Search over share of Na replaced by K for a target volume per atom of Na2AlIn (I-4m2)

For Na2AlIn (I-4m2), the share of Na replaced by K is sought at which the volume per atom equals 23.85 Å³ to within 0.30 Å³. The runs were made in VASP with PBEsol. Only the settings 0, 25, 50, 75 and 100 % are available for the runs.

A first run was made at 75 %, giving 27.11 Å³. The result is too high. Since one run does not show which way to go, a second run was made at 100 %, giving 28.66 Å³. According to a straight line through the last two points, the target lies at about 22 %. A run at the nearest setting, 25 %, yielded 24.02 Å³. The tolerance is met, so the search is ended here.

The table below lists every run described above, in chronological order.

| share replaced (%) | volume per atom (Å³) |
|---|---|
| 75 | 27.11 |
| 100 | 28.66 |
| 25 | 24.02 |